The question is at which biaxial strain in the (001) plane the band gap of CaTe (rock salt) reaches 1.22 eV, to within 0.01 eV. We answer it by calculation with LDA in GPAW 26.7.0. Before these calculations, the structures had been relaxed with a different method, PBEsol. The calculations are limited to a fixed set of settings, namely -3.6, -2.4, -1.2 and 0 %, and no values in between are available.

A first run at 0 % yields 1.43 eV. With the first run at one end of the range and its value too high, there is only one direction left to search. -2.4 % comes next and yields 1.30 eV. Treating the last two runs as lying on a straight line, the target falls at about -3.9 %. At -3.6 %, the nearest available setting, we find 1.23 eV. The result is close enough to the target of 1.22 eV, and no further runs are needed.